Calculations with MACE-MPA-0+D3(BJ), run in MACE, are used to locate the pressure at which the density of LaHfNO2 (Pmma) comes to 8.808 g/cm³, with a tolerance of 0.020 g/cm³. Calculations are available at 0, 2.5, 5 and 7.5 GPa and at no other settings.

At 0 GPa, the starting point, the result is 8.703 g/cm³.

It is known that pressure raises the density. Given a value that is too low, the search turns to 2.5 GPa, where the result is 8.815 g/cm³. This lies within the tolerance of the target, and the search ends after two runs.